# The longitudinal speed of sound across crystals that contain aluminium and the search for a desired value

Which of 12 crystals that contain aluminium attains a longitudinal speed of sound of 7.6 km/s, within a tolerance of 0.2 km/s? Candidates are calculated in turn, at the SevenNet-0 level in SevenNet.

The volume per atom of every candidate is already known from previous calculations. The values are as follows.

```json
[
  {"candidate": "Al5BAs6", "structure": "Pmm2", "volume per atom (Å³)": 21.8},
  {"candidate": "YAlInN3", "structure": "Cm", "volume per atom (Å³)": 14.8},
  {"candidate": "Al2In3As4P", "structure": "Imm2", "volume per atom (Å³)": 26.3},
  {"candidate": "Al2Tl2SO3", "structure": "R-3m", "volume per atom (Å³)": 20.0},
  {"candidate": "BeAl2Ni3", "structure": "P-3m1", "volume per atom (Å³)": 11.1},
  {"candidate": "Sc4AlN5", "structure": "I4/mmm", "volume per atom (Å³)": 10.9},
  {"candidate": "Sc2AlInO6", "structure": "P-6m2", "volume per atom (Å³)": 12.0},
  {"candidate": "AlN", "structure": "rock salt", "volume per atom (Å³)": 8.4},
  {"candidate": "AlGa2InS6", "structure": "R3", "volume per atom (Å³)": 19.4},
  {"candidate": "MgAlGa3CdO8", "structure": "R3m", "volume per atom (Å³)": 11.1},
  {"candidate": "ThAlRh", "structure": "P-62m", "volume per atom (Å³)": 20.8},
  {"candidate": "AlAu2PbO4", "structure": "P-3m1", "volume per atom (Å³)": 14.3}
]
```

The choice is guided by earlier results for crystals that contain aluminium, in which the longitudinal speed of sound is mostly lower where the volume per atom is larger.

The first candidate is Al2In3As4P, whose longitudinal speed of sound comes out at 4.3 km/s.

This is too low, so a crystal with a smaller volume per atom is taken next: AlGa2InS6, whose volume per atom is 19.4 Å³. It gives 4.9 km/s.

The next candidate, Sc2AlInO6, has a smaller volume per atom, namely 12.0 Å³, since the last result was too low. Its value is 7.6 km/s.

This is the crystal that was sought, and the search ends after three runs.